### Looking through crystals that contain hafnium for the right volume per atom

The question was which of these 10 crystals that contain hafnium reaches a volume per atom of 12.5 Å³, give or take 0.2 Å³. I worked through them one by one with PBEsol in VASP.

These are the candidates, each with its known mean atomic mass:

| candidate | mean atomic mass (u) |
|---|---|
| Sr2HfTiO6 (I4/m) | 50 |
| Hf4TiTaNb2Si8 (Cmmm) | 85 |
| HfV3C4 (Pm-3m) | 47 |
| HfReSi (P-62m) | 131 |
| Hf2AlSi2 (Immm) | 88 |
| Sr2HfTiO6 (P4/mcc) | 50 |
| Hf4Si4P2ICl (I4mm) | 88 |
| HfV2WSi4 (Pm) | 72 |
| KScHf2O6 (P4/mmm) | 54 |
| Sr3HfSnO7 (I4mm) | 56 |

Earlier results for crystals that contain hafnium show that those with a higher mean atomic mass mostly have a larger volume per atom, so I used that to guide my choice.

1. The first candidate was KScHf2O6. Its volume per atom is 13.0 Å³.
2. The result exceeded the target, and a candidate with a lower mean atomic mass was chosen, HfV3C4 at 47 u. This gave 9.7 Å³.
3. Too low. Next I took Sr2HfTiO6 (I4/m), whose mean atomic mass is higher (50 u), and got 12.6 Å³.

That makes this the crystal I was after, matching 12.5 Å³ closely enough.